Finding the shear strain between [100] and [001] that gives MgCoNi2C (P4/mmm) a chosen mean nearest-neighbour distance

We look for the shear strain between [100] and [001] at which the mean nearest-neighbour distance of MgCoNi2C (P4/mmm) reaches 2.025 Å within 0.001 Å, and answer this with r2SCAN calculations in VASP. Only the settings 0, +1.5, +3 and +4.5 % are open to calculation.

Our first run uses 0 % and returns 2.029 Å.

A first result above the target at the outermost setting leaves only one direction open. The search therefore turns to +3 % and finds 2.021 Å.

A straight line through the last two runs reaches the target at about +1.5 %. The nearest available setting is +1.5 %, and it gives 2.025 Å.

This lies within the tolerance of the target, so the search ends.